**Searching among crystals of space group P-43m that contain tellurium for a target band gap**

This section seeks, among 9 crystals of space group P-43m that contain tellurium, one whose band gap is 1.9 eV within 0.1 eV. Each candidate is calculated in turn with GLLB-SC in GPAW 26.7.0. The crystal structures had been relaxed beforehand with PBEsol.

The following table gives the known mean atomic mass of every candidate.

| candidate | mean atomic mass (u) |
|---|---|
| TaCu3Te4 | 110.25 |
| Cd4TeS3 | 84.18 |
| Be4TeSe3 | 50.07 |
| Zn4Te3S | 84.55 |
| Li2Zn3Te4 | 80.05 |
| Be4Te3Se | 62.23 |
| Zn4TeS3 | 60.66 |
| Zn3CdTe4 | 102.37 |
| Cd4Te3S | 108.06 |

The choice of the next candidate draws on earlier results for crystals of space group P-43m that contain tellurium: there, a higher mean atomic mass mostly accompanies a smaller band gap.

The first candidate is Be4Te3Se, with a band gap of 3.1 eV. Since the value is too high, a crystal with a higher mean atomic mass is chosen next. This is Zn3CdTe4, with 102.37 u, and it gives 1.8 eV. With this result inside the tolerance, the search among crystals ends after two runs.